Screening crystals that contain silicon for a target density

Among 12 crystals that contain silicon, one with a density of 2.7 g/cm³ (tolerance 0.2 g/cm³) is sought. The density is calculated candidate by candidate using PET-OMat-S in UPET 0.3.1. Each candidate's mean atomic mass is available beforehand and is given in the table.

| candidate | structure | mean atomic mass (u) |
|---|---|---|
| V2NiPtSi4 | Pm | 58.50 |
| Hf3Si3N8 | Pm | 52.27 |
| HfCo2Si | P4/mmm | 81.11 |
| Ni7PtSi8 | Cm | 51.91 |
| HfTiSi2O8 | I-4m2 | 34.21 |
| Ti2TaRuSi4 | Pmmm | 61.26 |
| SiGe5N8 | F-43m | 35.95 |
| Li3Si | Cu3Au type | 12.23 |
| Si3Ge | P3m1 | 39.22 |
| Si3C | Cmcm | 24.07 |
| Zr3Ti4NbSi8 | Pmm2 | 48.92 |
| TiV3Co4Si4 | Pm | 45.73 |

For crystals that contain silicon, previous results suggest that the density is mostly higher when the mean atomic mass is higher, and the candidates are chosen with this in mind.

1. The search starts with Ti2TaRuSi4, which gives 6.9 g/cm³.
2. The value is above the target. The next candidate has a lower mean atomic mass: Si3C, at 24.07 u, which gives 2.7 g/cm³.

The search is complete after two runs, as this is the crystal sought.